# Reaching a target density in KHf2InO6 (P4/mmm) through the pressure

The task is to find the pressure that gives KHf2InO6 (P4/mmm) a density of 7.53 g/cm³ within 0.02 g/cm³. Each run is an r2SCAN calculation in VASP 6.6.1. Calculations can only be done at 0, 2.5, 5 and 7.5 GPa.

A first calculation at 2.5 GPa returns 7.64 g/cm³. So far the value is too high. The next setting follows from the fact that pressure raises the density, which points to 0 GPa. Its result is 7.53 g/cm³. With this result inside the tolerance, the search is complete after two runs.